You wanted to know at which pressure KTi2BiO6 (Fm-3m) has a change in volume per atom of −0.99 %, to within 0.10 %. I ran r2SCAN in the unnamed plane-wave code at several settings to find out. Keep in mind that the calculations can only be done at 2, 4, 6 and 8 GPa.

I started at 8 GPa, which gave −3.72 %. Because the starting run was at the edge of the settings and fell short, the candidates narrowed to one side. Running 6 GPa gave −2.86 %. The last two runs, joined by a straight line, point to roughly 1.7 GPa. I used 2 GPa, the closest available, and it gave −1.00 %. Since that falls inside the tolerance, no further runs were needed. In total it took three runs.